## The minimum direct gap of MgCdSeS (P3m1) as a function of biaxial strain in the (0001) plane, with a search for a target value

At which biaxial strain in the (0001) plane does the minimum direct gap of MgCdSeS (P3m1) reach 1.631 eV, within 0.005 eV? I answer this with PBE calculations in VASP 6.6.1. I could only run the calculations at -0.75, 0, +0.75 and +1.5 %.

My first run is at 0 % and yields 1.642 eV.

The result lies above the target, but the direction is not yet clear from one run, so I try +1.5 %. That gives 1.538 eV.

Since the target falls between the runs at 0 % and +1.5 %, I run next at +0.75 % in between and get 1.615 eV.

The closest result I obtained is 1.642 eV, for 0 %. It is not within the tolerance of the target. The neighbouring settings 0 % and +0.75 % bracket 1.631 eV, and a straight line between their results crosses it at about +0.31 %.